This work finds, by PBE calculations with the unnamed code, the strain along [11-20] under uniaxial stress for which the volume per atom of MnS (NiAs type) equals 16.045 Å³ to within 0.010 Å³. Within this study, simulations are restricted to -2.4, -1.6, -0.8 and 0 %.

Initially, at 0 %, the value is 16.128 Å³. At this stage the result is too high. It is known that stretching a crystal usually gives it more volume. The search therefore moves to -1.6 %, which yields 15.952 Å³. A straight line through the last two runs reaches the target near -0.75 %. The nearest available setting, -0.8 %, gives 16.042 Å³. Since this matches the target of 16.045 Å³ within the tolerance, no further runs are needed.

For reference, each run is given below in chronological order.

```
strain (%)  volume per atom (Å³)
0                         16.128
-1.6                      15.952
-0.8                      16.042
```